# Finding the pressure that gives Si5Ge6C (P3m1) a chosen volume per atom

The question is which pressure brings the volume per atom of Si5Ge6C (P3m1) to 16.703 Å³, within 0.200 Å³. Calculations with PBEsol in GPAW 26.7.0 answer it. Runs are possible only at 0, 5, 10 and 20 GPa.

First setting: 10 GPa. Result: 17.958 Å³.

The value so far is too high. It is known that pressure lowers the volume per atom. This points to 20 GPa. The run there gave 16.744 Å³.

This is close enough to 16.703 Å³. The search is complete.